The target was a strain normal to the plane of −0.8 %, within 0.1 %, for La3Ag3Si2Ge (P-6), to be reached by choosing the biaxial strain in the (0001) plane. The calculations were done with r2SCAN in VASP. Only -1, -0.5, +0.5 and +1 % were available as settings for the runs.

At +0.5 %, the first result was −0.4 %. The last value was too high. The next setting, +1 %, was taken from the side indicated by the fact that a crystal that is stretched in a plane usually gets thinner across it, and the run gave −0.8 %. The result matched the target of −0.8 % within the tolerance, and no further runs were made.